The question is at which pressure the lattice parameter a of BN (P6_3/mmc) reaches 2.5029 Å, within 0.0009 Å. This can be answered with calculations using rev-vdW-DF2 in VASP. Of all the settings one might want, only 0, 1, 2 and 4 GPa can actually be computed.

Starting at 0 GPa, the calculation gives 2.5099 Å. So far the result is too high, and because pressure usually shortens the lattice parameters, the search moves to 2 GPa. That run gives 2.5052 Å.

The result moved toward the target but did not reach it. A run further along, at 4 GPa, gives 2.5009 Å. The neighbouring settings 2 GPa and 4 GPa give results on either side of 2.5029 Å, but both miss the tolerance, and there is nothing in between to try. The better of the two is 4 GPa, with 2.5009 Å. Linear interpolation between them suggests the target would be reached at about 3.1 GPa.